# Reaching a target density for AlGaIn2O6 (R3) by adjusting the biaxial strain in the (0001) plane

The target is a density of 6.568 g/cm³ for AlGaIn2O6 (R3). A deviation of up to 0.010 g/cm³ is acceptable. We change the biaxial strain in the (0001) plane and calculate with SevenNet-0 in SevenNet. Only the following settings can be chosen for a run: -3, -2, -1 and 0 %.

Our starting point is 0 %. There the calculation gives 6.340 g/cm³. The current value is too low. Here the physics helps, since stretching a crystal usually lowers its density. The next setting is therefore −2 %. It gives 6.486 g/cm³. A straight line through the two latest points crosses the target at roughly −3.1 %. So we go to −3 %, the nearest setting. This gives 6.561 g/cm³. This value lies within the tolerance. The search ends after three runs.